At what pressure does the volume per atom of ZnPbSeS (P4/mmm) come to 23.31 Å³, within 0.20 Å³? Calculations with PBE in GPAW will settle this. We should keep in mind that runs can only be made at the following settings: 0, 2, 4 and 6 GPa.

Starting at 0 GPa, we find 23.59 Å³. The value so far is too high. Since pressure lowers the volume per atom, the next setting should lie on the side this indicates, and so we take 4 GPa, which gives 22.16 Å³.

Since the results at 0 GPa and 4 GPa bracket the target, the next run is at 2 GPa, in between. We obtain 22.82 Å³. Between the neighbouring settings 0 GPa and 2 GPa the result passes the target of 23.31 Å³, yet neither run falls within the tolerance. The best we have is 0 GPa, which gives 23.59 Å³. If we interpolate linearly, the target corresponds to about 0.7 GPa.